Finding the biaxial strain in the (001) plane at which Li2TiSiO5 (P4/nmm) reaches a wanted band gap

Question: for which biaxial strain in the (001) plane is the band gap of Li2TiSiO5 (P4/nmm) equal to 3.825 eV, within 0.008 eV? I settle it with calculations at the r2SCAN level in VASP. I can only carry out calculations at -0.75, 0, +0.75 and +1.5 % and at no other setting.

My first calculation is at 0 %, and the result is 3.846 eV. Since the result is too high and a single run shows no direction, I add a run at +1.5 %. It yields 3.763 eV. With the target between the values at 0 % and +1.5 %, I go to +0.75 % and find 3.806 eV. The results for 0 % and +0.75 % lie on either side of the target of 3.825 eV, and there is no setting between them. Neither is within the tolerance. The closer one is +0.75 %, with 3.806 eV. By linear interpolation the target corresponds to about +0.39 %.

The table below lists every run I made, in the order I made them.

\begin{tabular}{lr}
\hline
strain (\%) & band gap (eV) \\
\hline
0 & 3.846 \\
1.5 & 3.763 \\
0.75 & 3.806 \\
\hline
\end{tabular}